A target band gap among crystals of space group I-42m

To find which of 15 crystals of space group I-42m reaches a band gap of 2.1 eV within 0.1 eV, calculations with PBE in CP2K 2026.2 are made candidate by candidate. The following table gives the known mean atomic mass of each candidate.

| candidate | mean atomic mass (u) |
|---|---|
| TiCdCu2Te4 | 99.7 |
| GaHgSe2 | 107.1 |
| Ga4SbAs2P | 72.7 |
| Al2GaInSb4 | 90.7 |
| ZrHf2TiSe8 | 94.0 |
| Hf3TiO8 | 59.3 |
| SrHf2PbO6 | 74.8 |
| Al4SbAs3 | 56.8 |
| LaSc2BiO6 | 53.4 |
| CdCu2PbTe4 | 119.6 |
| BaCaTa2O6 | 63.5 |
| La2WO6 | 62.0 |
| LaYAl2O6 | 37.8 |
| HfCu2HgS4 | 79.3 |
| Li3AsTe4 | 75.8 |

For crystals of space group I-42m, earlier results indicate that the band gap is mostly smaller where the mean atomic mass is higher. The search uses this as a guide.

To begin with, CdCu2PbTe4 is calculated and yields 0.0 eV. The value falls short, so the choice falls on a lower mean atomic mass: Al2GaInSb4 (90.7 u) yields 0.4 eV. Since the result is too low, the next candidate has a lower mean atomic mass. This is BaCaTa2O6, at 63.5 u, and it gives 0.0 eV. Against expectation, BaCaTa2O6 led away from the target, so factors besides the mean atomic mass matter. The search continues nonetheless. With the result below the target, LaYAl2O6 is chosen for its lower mean atomic mass of 37.8 u. It gives 3.6 eV. Taking a straight line through the last two results, a mean atomic mass of about 48.5 u should meet the target. This makes LaSc2BiO6, at 53.4 u, the next choice, and it gives 2.0 eV. The crystal thus meets the target within the tolerance, and the search ended.